Dependence of the uniaxial stress of ZrHf5N6 (P2/m) on strain along [010] under uniaxial stress

Calculations with PET-MAD-S 1.6 in UPET 0.3.1 are used to identify the strain along [010] under uniaxial stress that brings the uniaxial stress of ZrHf5N6 (P2/m) to −3.20 GPa, within 0.30 GPa. Calculations can be performed only at the following settings: -1, -0.5, +0.5 and +1 %.

A first calculation is carried out at −0.5 % and returns −1.66 GPa.

The result so far is too high. The relation that more stretching needs more tensile stress determines the side on which the search continues, and the calculation at −1 % yields −3.06 GPa. The target is thereby reached within the tolerance, and the search closes after two runs.